Matching a target minimum direct gap within crystals of three elements

Among 11 crystals of three elements, we searched for one with a minimum direct gap of 0.60 eV, within 0.04 eV, calculating the minimum direct gap with PBE+D3(BJ) in GPAW 26.7.0 for one candidate at a time. Prior calculations supplied the mean nearest-neighbour distance for the candidates, which is tabulated as follows.

```
candidate  structure  mean nearest-neighbour distance (Å)
Ga8Se7S           Cm                                 2.44
CuAgI2        P2_1/m                                 2.70
CuTe2I        P2_1/c                                 2.57
Bi4Te5Se        P2/m                                 3.07
CuAuBr2        P-4m2                                 2.71
CuBiS2          Pnma                                 2.37
AsHO3            R-3                                 1.61
Ca2ZnN2       I4/mmm                                 2.06
Ta3SeI7       P6_3mc                                 2.74
Al8Se5S3          Cm                                 2.38
GeSiC2         P-6m2                                 1.83
```

For crystals of three elements, earlier results indicated that the minimum direct gap was mostly smaller when the mean nearest-neighbour distance was larger. The choice of candidates followed this trend.

For Bi4Te5Se, calculated first, the minimum direct gap came out as 0.15 eV.

To raise the result, we selected Ta3SeI7, whose mean nearest-neighbour distance of 2.74 Å was smaller, and obtained 0.59 eV.

With 0.59 eV, Ta3SeI7 satisfied the target, and the search ended after two runs.